The task is to find out at which thickness of a film with (10-10) faces the electron affinity of CdS (wurtzite) equals 4.51 eV, within 0.04 eV, using calculations with PBE+D3(BJ) in VASP 6.6.1. The crystal structures themselves come from an earlier relaxation with PBE, a separate method. One practical point before we go on: calculations can be done only at 3.6, 7.3, 10.9 and 14.6 Å.

The calculation at 14.6 Å comes first and gives 4.60 eV.

Here is what we know so far: the first run used the end of the range, and its value is too high. The remaining settings all lie on one side of it. Trying 10.9 Å next, we get 4.50 eV.

Good, that lies within the tolerance of the target value. The search ends here.